Tuning the electronic permittivity of BaNaCeAsO6 (F-43m) by biaxial strain in the (001) plane

For BaNaCeAsO6 (F-43m), we want the biaxial strain in the (001) plane at which its electronic permittivity equals 5.03 within 0.01. Runs with PBEsol in VASP settle this. The settings available for the runs were -4.5, -3, -1.5 and 0 %, and no others.

We start at 0 %, which gives 5.08.

Because the starting setting was already at the edge of the range, a result that is too high leaves the search with only one direction to move in. Trying −3 % next gives 4.94.

The straight line through the last two points meets the target at roughly −1.1 %. At −1.5 %, the closest available setting, the result is 5.01.

The results for −1.5 % and 0 %, two neighbouring settings, bracket the target of 5.03, but each lies outside the tolerance. The nearest is the one for −1.5 %, which gives 5.01. A straight line between the two results crosses the target at about −1.1 %.

Below is the full list of runs from this part of the work, in chronological order.

| strain (%) | electronic relative permittivity |
|---|---|
| 0 | 5.08 |
| −3 | 4.94 |
| −1.5 | 5.01 |